At what biaxial strain in the (001) plane does HfO2 (Pca2_1) arrive at a mean nearest-neighbour distance of 2.052 Å, give or take 0.001 Å? The search below answers this with PBE calculations in VASP. Because runs can only be performed at -2, -1, 0, +1 and +2 %, the question comes down to choosing among these settings.

At 0 %, the opening run comes out at 2.068 Å.

So far the result is too high. Physics offers a guide here: stretching a crystal usually moves its atoms apart. Following that hint, the next run uses -1 % and yields 2.061 Å.

A straight line through the last two runs reaches the target at about -2.3 %. The nearest available setting is -2 %, which gives 2.052 Å.

That is within the tolerance, so the search ends there, after three runs.

Taken together, the calculations described so far appear in the following table in the order in which they were run.

\begin{tabular}{lr}
\hline
strain (\%) & mean nearest-neighbour distance (Å) \\
\hline
0 & 2.068 \\
-1 & 2.061 \\
-2 & 2.052 \\
\hline
\end{tabular}